## Finding the biaxial strain in the (001) plane that gives NiPdSiGe (Pm) its wanted mean nearest-neighbour distance

Calculations with PBEsol in Quantum ESPRESSO tell us at which biaxial strain in the (001) plane the mean nearest-neighbour distance of NiPdSiGe (Pm) equals 2.368 Å within 0.001 Å. The available runs use 0, +1.5, +3 and +4.5 %, and nothing lies in between.

At +3 %, the first calculation yields 2.381 Å. The current result is too high. Since stretching a crystal usually moves its atoms apart, the next run moves to 0 %, which gives 2.369 Å. That is close enough to the target of 2.368 Å, and the search ends here.